At which share of Ag replaced by Li does the band gap of AgHF2 (R-3m) reach 2.37 eV, within 0.30 eV? We answer this with PBEsol calculations in Quantum ESPRESSO. The choice of settings is limited to 0, 25, 50, 75 and 100 %.

A first run at 75 % returns 3.12 eV. This is too high, and one run does not show which way to go. A second run at 50 % gives 2.42 eV. The value is close enough to the target, so the search ends after two runs.